**Searching films that contain silicon for a given ionisation energy**

The question is which of 9 films that contain silicon has an ionisation energy of 5.53 eV, within 0.10 eV. The ionisation energy is calculated with PBEsol in GPAW, for one candidate at a time.

Earlier calculations give the mean nearest-neighbour distance for every candidate. They are listed below.

| candidate | crystal structure | film | mean nearest-neighbour distance (Å) |
|---|---|---|---|
| SiO2(100) | P4_12_12 | 10.0 Å | 1.5951 |
| VMnSi2(100) | P2_1 | 4.6 Å | 2.2217 |
| ZnSiN2(11-20) | R3m | 9.2 Å | 1.7635 |
| SiGe3F(010) | – | 13 Å, H-capped, F at the surface | 2.1460 |
| ZnSiAs2(110) | I-42d | 4.0 Å | 2.3156 |
| Sc2Si2O7(110) | C2/m | 15.2 Å | 1.7179 |
| Si2GeC(010) | Cm | 3.5 Å | 1.9381 |
| SrAl2Si2(11-20) | P-3m1 | 4.2 Å | 2.5868 |
| CdSiTeC(11-20) | P3m1 | 5.8 Å | 2.0699 |

Earlier work on films that contain silicon gives a rule. A larger mean nearest-neighbour distance mostly means a lower ionisation energy. The search follows this rule. The search begins with SiGe3F(010), which gives 7.06 eV. Since this is too high, SrAl2Si2(11-20) is chosen next. Its mean nearest-neighbour distance, 2.5868 Å, is larger. It gives 4.10 eV. A linear estimate from the last two results places the target near a mean nearest-neighbour distance of 2.3738 Å. The closest remaining candidate is ZnSiAs2(110) (2.3156 Å). It gives 5.53 eV. This crystal fits. Three runs were made in all.